## The biaxial strain in the (001) plane required for a chosen c-axis product of resistivity and mean free path in MoSi2 (I4/mmm)

The task is to find the biaxial strain in the (001) plane that puts the c-axis product of resistivity and mean free path of MoSi2 (I4/mmm) at 46.1 ×10⁻¹⁶ Ω m², with a tolerance of 1.0 ×10⁻¹⁶ Ω m². We calculate with PBEsol, using VASP 6.6.1. The available settings are -2.4, -1.2, 0, +1.2 and +2.4 %. There are no runs at any other setting.

First run, at -1.2 %: 36.6 ×10⁻¹⁶ Ω m².

That is too low, and one run does not tell us which way to go. So a second run at +1.2 %: it gives 46.5 ×10⁻¹⁶ Ω m². This lies within the tolerance of the target, and the search is done.